The question is which of 12 films that contain osmium reaches a surface energy of 0.709 J/m² to within 0.050 J/m². Candidates are calculated one after another with MACE-MPA-0 in MACE 0.3.16.

Values of mean nearest-neighbour distance from earlier calculations are given for all candidates in the table below.

| candidate | crystal structure | film | mean nearest-neighbour distance (Å) |
|---|---|---|---|
| ZrOs2(10-10) | P6_3/mmc | 4.5 Å | 2.6258 |
| Zr2CuOs(110) | P4/mmm | 9.2 Å | 2.7422 |
| LiOsO3(11-20) | R-3c | 10.2 Å | 1.8946 |
| HfOs(110) | CsCl type | 9.1 Å | 2.7440 |
| LaOs2Si2(100) | I4/mmm | 6.3 Å | 2.5358 |
| Pt4Os(10-11) | R-3m | 4.8 Å | 2.6169 |
| YOs2(10-10) | P6_3/mmc | 9.1 Å | 2.7087 |
| BeOs2Si(110) | Heusler | 4.1 Å | 2.4137 |
| OsS2(001) | Pa-3 | 8.4 Å | 2.2981 |
| RuOsAs4(110) | P2/m | 10.6 Å | 2.4249 |
| PtOsO4(010) | Cmmm | 12.9 Å | 1.9786 |
| OsO2(100) | rutile | 4.5 Å | 1.9358 |

Among films that contain osmium, earlier calculations indicate that a larger mean nearest-neighbour distance usually goes with a higher surface energy, and the search is guided accordingly.

First to be calculated is RuOsAs4(110), with 1.199 J/m².

This is too high, so a crystal with a smaller mean nearest-neighbour distance is taken next: PtOsO4(010), with 1.9786 Å. It gives 0.736 J/m².

The result matches the target of 0.709 J/m², so this crystal is the one looked for, found after two runs.